### Screening point defects in crystals that contain potassium for a target defect formation energy

SevenNet-0+D3(BJ) calculations in SevenNet, done one candidate at a time, are used to find which of 10 point defects in crystals that contain potassium has a defect formation energy within 0.500 eV of 3.542 eV.

Earlier calculations provide the maximum shift of a host atom of all candidates, listed here.

```
candidate  crystal structure                                     defect  max. shift of a host atom (Å)
K2GeF6                 P-3m1                F vacancy, cell of 26 atoms                          0.304
KLaTi2O6                Amm2               Ti vacancy, cell of 29 atoms                          0.311
KH                 rock salt                K vacancy, cell of 31 atoms                          0.263
K2TaNbO6                Pmm2  O vacancy (site 5 of 5), cell of 29 atoms                          0.271
KMgF3       cubic perovskite                K vacancy, cell of 39 atoms                          0.063
KClO3                    R3m                O vacancy, cell of 44 atoms                          0.273
CsKF2                 P4/mmm                K vacancy, cell of 31 atoms                          0.316
KTaO3       cubic perovskite               Ta vacancy, cell of 34 atoms                          0.163
K2AlF5                P4/mmm           K interstitial, cell of 33 atoms                          0.362
K2NaAlF6               Fm-3m                K vacancy, cell of 39 atoms                          0.099
```

Earlier results for point defects in crystals that contain potassium show that those with a larger maximum shift of a host atom mostly have a lower defect formation energy, and we use this to guide the choice.

1. The search begins with the Ta vacancy in KTaO3, for which the defect formation energy is 17.306 eV.
2. The result is too high. Going to a larger maximum shift of a host atom leads us to the K interstitial in K2AlF5 (maximum shift of a host atom 0.362 Å), with a result of -1.800 eV.
3. From a straight line through the two most recent results, the target corresponds to a maximum shift of a host atom of about 0.306 Å. The closest remaining crystal is the F vacancy in K2GeF6 (0.304 Å), with a result of 4.323 eV.
4. A linear estimate from the last two results places the target near a maximum shift of a host atom of 0.311 Å. The nearest remaining candidate is the Ti vacancy in KLaTi2O6 (0.311 Å), which yields 14.278 eV.
5. The Ti vacancy in KLaTi2O6 does not follow the rule of thumb, since its result lies further from the target. So the maximum shift of a host atom is not all that counts, and the search continues. Because the last result is too high, the next choice is the K vacancy in CsKF2, a crystal with a larger maximum shift of a host atom (0.316 Å). It gives 3.832 eV.

This crystal therefore meets the target of 3.542 eV, and the search is complete.